## Controlling the volume per atom of AlInAsP (R3m) by share of As replaced by Sb

The question is at which share of As replaced by Sb the volume per atom of AlInAsP (R3m) reaches 25.105 Å³, within 0.200 Å³. Calculations with PET-MAD-S 1.6 in UPET answer it. Calculations are available only at 0, 25, 50, 75 and 100 %, so the answer must be chosen from these settings.

Starting at 75 % gives 26.638 Å³. This is too high, and one run does not show which way to go, so a second run follows at 25 %. It gives 25.066 Å³.

This agrees with the target of 25.105 Å³ within the tolerance, so the search ends after two runs. By interpolation, a value of precisely 25.105 Å³ is expected near 26.2 %.